This study addressed the pressure required for a density of 7.279 g/cm³ in LaGa2Ni (Cmmm), within 0.040 g/cm³. The density was calculated with PBEsol using SIESTA. Only the settings 0, 3, 6, 9 and 12 GPa were available for the calculations.

The search began at 6 GPa, which gave 7.680 g/cm³.

It is known that pressure raises the density. As the current value was too high, 0 GPa was tried next and yielded 7.263 g/cm³.

With this value within the tolerance, the search ended.